I want to find which of 11 crystals that contain zinc has a minimum direct gap of 0.588 eV, within 0.100 eV. I calculate the minimum direct gap for one candidate at a time with PBEsol in SIESTA 5.4.2. The crystal structures had been relaxed with PBE before these calculations.

The mean atomic mass is already known for every candidate and is listed below.

\begin{tabular}{lrr}
\hline
candidate & structure & mean atomic mass (u) \\
\hline
Zn6TeCN2 & Pmn2\_1 & 55.99 \\
ScZn4InO7 & P6\_3/mmc & 41.02 \\
Mg2ZnCdO4 & Amm2 & 36.30 \\
Li4Zn4AsP3 & P-43m & 38.09 \\
ZnSiO3 & R32 & 28.29 \\
ZnBeCd2Se4 & Pm & 76.89 \\
Mg5Zn2O7 & C2/m & 26.02 \\
Sr2ZnWO6 & P2\_1/c & 52.05 \\
ZnCdTe2 & Pmm2 & 108.25 \\
Mg5ZnSe5S & Pm & 51.15 \\
Zn3Se2S & Cmcm & 64.36 \\
\hline
\end{tabular}

For crystals that contain zinc, earlier results suggest that when the mean atomic mass is higher, the minimum direct gap is mostly smaller. That guides my next pick. For Mg2ZnCdO4, the first candidate, the result is 1.440 eV. The result is above the target, so I picked Zn6TeCN2, with a higher mean atomic mass of 55.99 u. Result: 0.669 eV. Zn6TeCN2 comes out at 0.669 eV, which meets the target of 0.588 eV.